# Matching a given density among crystals that contain oxygen

This section searches 15 crystals that contain oxygen for one whose density is 5.853 g/cm³, within 0.200 g/cm³. Each candidate is calculated separately with PET-OMAD-S in UPET. For each candidate, the mean atomic mass is known in advance. The values are:

| candidate | structure | mean atomic mass (u) |
|---|---|---|
| WSiO4 | Cmmm | 46 |
| SnSiO4 | I4_1/a | 35 |
| Mg4SiGeO8 | P3m1 | 23 |
| Y2TaAsO8 | Cm | 47 |
| Al2O3 | C2/c | 20 |
| NaLiTa2O6 | R3 | 49 |
| Be4TeO7 | F-43m | 23 |
| CsO2 | I4/mmm | 55 |
| Zn4S3O | P-43m | 47 |
| CaMgSi2O6 | R-3 | 22 |
| GeO2 | P3_221 | 35 |
| W3SiO8 | Immm | 59 |
| WMoO5 | Cmmm | 51 |
| ZrAl2PbO6 | P4/mmm | 45 |
| Na2CO3 | C2/m | 18 |

Among crystals that contain oxygen, earlier calculations indicate that those with a higher mean atomic mass generally also have a higher density, and the selection was made on this basis. Starting with Be4TeO7, the calculated value is 4.064 g/cm³. Since the result is too low, SnSiO4 is chosen next for its higher mean atomic mass of 35 u. Its calculated value is 5.976 g/cm³. As the result lies within the tolerance, the search ended with this crystal.